### Screening crystals that contain niobium for a target formation energy

Among 12 crystals that contain niobium, the search looks for one whose formation energy comes to -1.344 eV/atom, give or take 0.070 eV/atom, calculating candidates one by one with vdW-DF in SIESTA. Previous calculations supply the starting point here, namely the mean nearest-neighbour distance of each candidate:

| candidate | mean nearest-neighbour distance (Å) |
|---|---|
| TaNb (P2_1/m) | 2.869 |
| Hf2NbWO8 (Pm) | 2.052 |
| TiNbCN (R3m) | 2.188 |
| NbVN2 (Fdd2) | 2.142 |
| Nb4Mo2C3N3 (P3m1) | 2.210 |
| Li2NbMn3O8 (C2/m) | 1.951 |
| NbMoCN (R3m) | 2.169 |
| Ta2Nb4C3N3 (P3m1) | 2.228 |
| NbAl3Ni2 (P4/mmm) | 2.592 |
| NbCrCN (R3m) | 2.128 |
| Nb4CN3 (Cmmm) | 2.211 |
| NbWS4 (P-6m2) | 2.484 |

Earlier results for crystals that contain niobium offer a useful guide: among them, a larger mean nearest-neighbour distance mostly goes with a higher formation energy. That pattern shapes the choice of which candidate to try.

1. The calculation begins with TiNbCN and returns -1.241 eV/atom.
2. Since the value is above the target, the search moves to a crystal with a smaller mean nearest-neighbour distance, namely NbMoCN (2.169 Å), which gives -0.571 eV/atom.
3. Contrary to the rule of thumb, NbMoCN lands further from the target, a reminder that the mean nearest-neighbour distance does not tell the whole story. The search continues from here. Being too high, the result points towards a smaller mean nearest-neighbour distance, so Li2NbMn3O8 is tried next. Its mean nearest-neighbour distance is 1.951 Å, and it yields -2.329 eV/atom.
4. Following a straight line through the last two points leads to a mean nearest-neighbour distance of about 2.073 Å. The best match left is Hf2NbWO8, with 2.052 Å, and the calculation returns -2.969 eV/atom.
5. With Hf2NbWO8, the value went the wrong way, which shows that the mean nearest-neighbour distance is not the only thing that matters. Even so, the search carries on. Since the value is below the target, the search moves to a crystal with a larger mean nearest-neighbour distance, namely NbVN2 (2.142 Å), which gives -1.305 eV/atom.

That is within the tolerance, so this crystal is the one the search was looking for, found after five runs.